A search was undertaken among 12 crystals of space group Pm for a density of 5.547 g/cm³, within 0.200 g/cm³. Candidates are treated individually, with rSCAN in VASP 6.6.1. The known values of mean atomic mass for the candidates are collected in the table below.

```
candidate      mean atomic mass (u)
Ni2PtIrSi2Ge2                    88
Nb2SnPb3O9                       71
Ti2SnPb3O9                       65
ScAlIn2N4                        45
YGaIn2N4                         56
ScGaIn2N4                        50
Al3Ga3In2N8                      39
Pt4SiGe3                        128
Al5CuPt2                         74
ScAlGaInN4                       39
Al2GaInN4                        37
AlGaIn2N4                        48
```

For crystals of space group Pm, a higher mean atomic mass has mostly been accompanied by a higher density in earlier results. This relation is used to direct the search.

The search started from Al5CuPt2, for which the calculated density is 8.333 g/cm³. The result lies above the target. Accordingly, AlGaIn2N4 was selected, whose mean atomic mass of 48 u is lower. Its calculation yielded 6.025 g/cm³. Joining the last two results by a straight line gives a mean atomic mass of about 43 u for the target. Among those left, ScAlIn2N4 (45 u) is nearest, and its result was 5.360 g/cm³. The result matches the target of 5.547 g/cm³, so this is the crystal that was looked for.